# Exercise: finding a wanted volume per atom among crystals of four elements

Exercise: search 12 crystals of four elements for a volume per atom of 14.444 Å³. The tolerance is 0.600 Å³. We calculate one candidate at a time with PBEsol in VASP 6.6.1. For all candidates, the mean atomic mass is known in advance. The values are as follows.

```
candidate           mean atomic mass (u)
LaRuBi2O6 (R3)                     75.39
Sn2Pb3Te3S2 (Imm2)                130.59
ZrHf2V2S10 (R3m)                   58.05
Zr2HfTi2N5 (R3m)                   52.67
Zn8TeSeS6 (Cm)                     57.62
HgPbSeS (P4/mmm)                  129.71
Ni3Pd3Si2Ge (P-6)                  69.35
La2PdPtBi2 (R3m)                  166.21
Li6SbAsO8 (P2)                     22.89
ZrAlWC (P3m1)                      78.51
Cu3Ag3SnSb (Pmm2)                  94.34
HfTa2NbN4 (P3m1)                   86.17
```

Among crystals of four elements, a higher mean atomic mass mostly goes with a larger volume per atom. This is known from earlier results. It helps us choose the next candidate.

We start with La2PdPtBi2. The calculation gives 26.815 Å³. The last result lies above the target. We pick Cu3Ag3SnSb, since its mean atomic mass of 94.34 u is lower. Its result is 16.383 Å³. A straight line through the last two results puts the target at a mean atomic mass of about 80.98 u. Of the remaining crystals, ZrAlWC comes nearest, with 78.51 u. It gives 14.728 Å³. The value matches the target within the tolerance. This crystal is the one sought, found after three runs.